A search through crystals with the rock-salt structure for a wanted Fermi velocity

To find the crystal among 14 crystals with the rock-salt structure whose Fermi velocity is 2.817 ×10⁵ m/s, within 0.400 ×10⁵ m/s, the candidates were calculated one by one with Elk at the PBEsol+SOC level. For the structures, I used geometries that had been relaxed earlier with r2SCAN. Since the mean atomic mass is already available for every candidate, it is given in the following table.

```
candidate  mean atomic mass (u)
FeO                       35.92
GaP                       50.35
InAs                      94.87
InP                       72.90
TaC                       96.48
GaAs                      72.32
GaBi                     139.35
ZrC                       51.62
InC                       63.42
FeS                       43.95
TiC                       29.94
FeSe                      67.41
GaSb                      95.74
NbC                       52.46
```

The choice of candidates was guided by earlier results for crystals with the rock-salt structure, which show that those with a higher mean atomic mass mostly have a higher Fermi velocity as well.

1. Starting with InAs, the Fermi velocity comes out as 8.015 ×10⁵ m/s.
2. The result is too high, which points to a lower mean atomic mass. The next candidate is therefore FeS, with a mean atomic mass of 43.95 u, and it gives 2.566 ×10⁵ m/s.

Since this result lies within the tolerance, this crystal is the one being looked for, and the search was complete after two runs.